IrMo (Pmma): thickness of a film with (001) faces required for a target work function

The work function of IrMo (Pmma) is to be brought to 4.869 eV (tolerance 0.010 eV) by varying the thickness of a film with (001) faces. Each run uses vdW-DF-cx in SIESTA 5.4.2. The crystal structures were relaxed beforehand with r2SCAN. Only the following settings are open for runs: 4.8, 9.6, 14.4 and 19.2 Å.

Initial setting 19.2 Å. Result: 4.811 eV. The starting setting was the end of the available range, and its value was too low. The search can move in one direction only. Next: 14.4 Å, giving 4.821 eV. Same direction, further: run at 4.8 Å, giving 5.046 eV. Target bracketed by 4.8 Å and 14.4 Å. Run at 9.6 Å gives 4.863 eV. That meets the target 4.869 eV within tolerance. Search stopped after four runs.